PdPt3Se8 (R-3): which share of Se replaced by Te gives a lattice parameter a of 9.155 Å, to within 0.060 Å? Calculations with MACE-MPA-0 in MACE 0.3.16 should answer this. Calculations are limited to the settings 0, 37.5, 62.5, 87.5 and 100 %.

Began at 37.5 % and got 9.000 Å.

Too low so far, and one run does not show which way to move. Second run at 62.5 %: 9.316 Å.

The target of 9.155 Å lies between the results of the neighbouring settings 37.5 % and 62.5 %. Both fall outside tolerance, so the search stops here. 37.5 % is the nearer, at 9.000 Å. A straight line between them meets the target at roughly 50 %.